### Screening crystals of space group I-4m2 for a target maximum zone-centre phonon frequency without LO shift

The maximum zone-centre phonon frequency without LO shift of 11 crystals of space group I-4m2 is calculated one by one with PET-MAD-S 1.6 (UPET 0.3.1) until one reaches 1065.32 cm⁻¹ within 20.00 cm⁻¹. Volume per atom for each candidate, from earlier calculations:

```
candidate   volume per atom (Å³)
VInSi2O8                    10.1
Si5Ge2C3                    13.8
Al2GaSbAs2                  25.0
LiIn2BiSe2                  30.0
ZnSn                        22.0
In2AuBiSe2                  30.8
ZnHg2Te3                    33.0
TiCuAgRu                    14.4
ZrHfW2N4                    10.9
HfTiO4                      12.7
SrZnAu5                     19.8
```

Guide for the search: in earlier results for crystals of space group I-4m2, maximum zone-centre phonon frequency without LO shift mostly falls as volume per atom rises, a larger volume per atom going with a lower maximum zone-centre phonon frequency without LO shift.

Run 1, Al2GaSbAs2: maximum zone-centre phonon frequency without LO shift 360.66 cm⁻¹. This is too low, so the next candidate has a smaller volume per atom: VInSi2O8, with 10.1 Å³. It gives 1073.81 cm⁻¹. This is the crystal sought. Search closed.